**The biaxial strain in the (0001) plane required for a chosen density in WSeS (P-6m2)**

Question: at which biaxial strain in the (0001) plane does the density of WSeS (P-6m2) reach 8.47 g/cm³, within 0.03 g/cm³? We answer it with calculations using GFN1-xTB in tblite 0.8.0. The available settings are 0, +1.5, +3 and +4.5 %. There are no runs at any other setting.

At +1.5 %, the result is 8.89 g/cm³. Current value: too high. The physics says that stretching a crystal usually lowers its density, so the next setting is +3 %, and it yields 8.68 g/cm³.

A straight line through the last two runs reaches the target at about +4.5 %. The nearest available setting is +4.5 %, which gives 8.47 g/cm³. Inside the tolerance. The search finishes after three runs.